This study searches for the biaxial strain in the (0001) plane that brings the maximum atomic spin moment of VSn2Te3Se3 (P3m1) to 1.45 μB, to within 0.01 μB, using PBE+D3(BJ) calculations in GPAW. Only the settings -1.6, -0.8, 0, +0.8 and +1.6 % were available for the runs.

We start at 0 %, where the calculation yields 1.48 μB. To learn which way the value moves, a second run is made at +0.8 %, since the result so far is too high. This run gives 1.50 μB.

The last step went the wrong way, so the next run is at -0.8 %, on the other side. It gives 1.45 μB. Since this falls within the tolerance, the search is finished.

The runs discussed above are summarized below, listed in the sequence in which they were made.

| strain (%) | max. spin moment of an atom (μB) |
|---|---|
| 0 | 1.48 |
| 0.8 | 1.50 |
| -0.8 | 1.45 |